### Search for a target density among crystals of three elements

This section searches 13 crystals of three elements for a crystal with a density of 4.03 g/cm³, allowing a deviation of 0.10 g/cm³. Calculations with MACE-MPA-0+D3(BJ) in MACE are carried out for one candidate after another.

For all candidates, the mean atomic mass is available in advance, as shown below.

\begin{tabular}{lrr}
\hline
candidate & structure & mean atomic mass (u) \\
\hline
TaSbO4 & Cmmm & 61 \\
MgTiO3 & P4mm & 24 \\
Cd5Te3Se2 & Cm & 110 \\
GaBAs2 & R3m & 58 \\
Mg2PbI6 & R3m & 113 \\
Bi4Te3Se3 & Pm & 146 \\
TiSnS4 & P-3m1 & 49 \\
Zn3Sn5O8 & P4mm & 57 \\
Zn2As2O7 & C2/m & 36 \\
Mg5Zn3Se8 & R3m & 59 \\
MgZn4O5 & I4/mmm & 37 \\
Al2SbAs & R3m & 63 \\
CuAgSe & Cmcm & 83 \\
\hline
\end{tabular}

Earlier results for crystals of three elements show that those with a higher mean atomic mass mostly have a higher density. This guides the choice of candidates.

The calculation for Bi4Te3Se3, the first candidate, gives 7.89 g/cm³. Because the last result is too high, the search moves to a crystal with a lower mean atomic mass, namely TiSnS4 (49 u). The result is 4.02 g/cm³. This is close enough to the target of 4.03 g/cm³, and the search among the crystals ends here.